**Selecting from crystals with the cubic perovskite structure a crystal with a chosen minimum direct gap**

Calculations with WC in FLEUR MaX-R8.1 are used to find which of 11 crystals with the cubic perovskite structure has a minimum direct gap of 1.57 eV, within 0.10 eV. They are made for one candidate at a time. The structures used here are not relaxed with the present method but had been relaxed earlier with PBEsol.

Before any calculation, we have the mean atomic mass of each candidate, as listed below.

```
candidate,mean atomic mass (u)
TiGeO3,33.7
CsMgF3,42.8
RbCdBr3,87.5
CsSnBr3,98.3
HfGeO3,59.8
CaHfO3,53.3
RbGeBr3,79.6
LaAlO3,42.8
PbTiO3,60.6
CaZrO3,35.9
CaSnO3,41.4
```

The choice is guided by what earlier results show for crystals with the cubic perovskite structure: a higher mean atomic mass usually comes with a smaller minimum direct gap.

1. First we calculate CaHfO3, which gives 3.85 eV.
2. To bring the value down, we move to a higher mean atomic mass and take RbGeBr3, at 79.6 u. The calculation gives 0.25 eV.
3. To bring the value up, we move to a lower mean atomic mass and take PbTiO3, at 60.6 u. The calculation gives 1.58 eV.

This crystal is therefore the one we were looking for.